At what thickness of a film with (110) faces does the minimum direct gap of GaP (zinc blende) reach 1.68 eV, within 0.01 eV? We answer this with PBEsol+SOC calculations in GPAW 26.7.0. Relaxation of the crystal structures had been carried out earlier, with PBE. Runs are limited to 3.9, 7.8, 11.7 and 15.6 Å, and no intermediate settings are available.

The initial calculation at 3.9 Å yields 2.03 eV.
A value that is too high at the outermost setting leaves only one direction for the search. The next run therefore used 11.7 Å, and the value obtained was 1.71 eV.
The last step went the right way but not far enough, so the next run is at 15.6 Å, further on. It gives 1.68 eV.
The target value is thus reached within the tolerance, and the search ends at this point.